Question: at what biaxial strain in the (001) plane is the density of Fe2Ni3Pt3 (P4mm) equal to 13.889 g/cm³, within 0.030 g/cm³? Method: PET-OMat-S calculations with UPET. Keep in mind that runs can be done at -2, -1, 0, +1 and +2 % and nowhere in between.

At −2 %, the first result is 14.332 g/cm³. So far the result is too high. We know that stretching a crystal usually lowers its density, so we move to 0 % and get 13.903 g/cm³. This is within the tolerance, so the search stops here.